For AgBiPCl (single layer), we want the biaxial strain in its plane that gives a minimum direct gap of 0.70 eV within 0.01 eV. Calculations with PBEsol in FLEUR settle this. The structures used here come from an earlier relaxation with r2SCAN. The set of possible settings is limited to -1, 0, +1 and +2 %.

At +1 %, the first result is 0.76 eV.

The result lies too high. A single run shows no direction, so we add one at +2 %, giving 0.69 eV.

That is close enough to the target of 0.70 eV, and the search stops.

By interpolation, the setting for exactly 0.70 eV is about +1.86 %.